### Locating the biaxial strain in the (001) plane at which Mg2ZnO3 (I4/mmm) attains a prescribed mean nearest-neighbour distance

Calculations with PET-OMat-S in UPET are used to determine the biaxial strain in the (001) plane at which Mg2ZnO3 (I4/mmm) attains a mean nearest-neighbour distance of 2.1059 Å, to within 0.0020 Å. At our disposal are runs at the settings 0, +0.75, +1.5 and +2.25 % and at no others, and it is within this set that the answer has to be found.

At +2.25 %, the starting point, the result is 2.0941 Å. Since the first run used a boundary setting and fell short of the target, there was no choice about the direction in which to proceed. The following run, with +0.75 %, gave 2.1187 Å. Taking the last two results as lying on a straight line gives an estimate of about +1.53 % for the target. The closest setting available is +1.5 %, where the calculation gives 2.1061 Å. With 2.1061 Å at +1.5 %, the target of 2.1059 Å is met, and the search ends after three runs.